# Dependence of the density of LaAlO3 (R-3c) on pressure

At which pressure does the density of LaAlO3 (R-3c) equal 6.69 g/cm³, within 0.01 g/cm³? PBEsol calculations in Quantum ESPRESSO are used to answer this. Runs are available at 0, 2, 4 and 8 GPa and at no intermediate or further settings.

The first run, at 0 GPa, gives 6.56 g/cm³. It is known that pressure raises the density. With the current value too low, this points to 4 GPa as the next setting. The run gave 6.69 g/cm³. This is sufficiently close to the target of 6.69 g/cm³, so the search ends after two runs.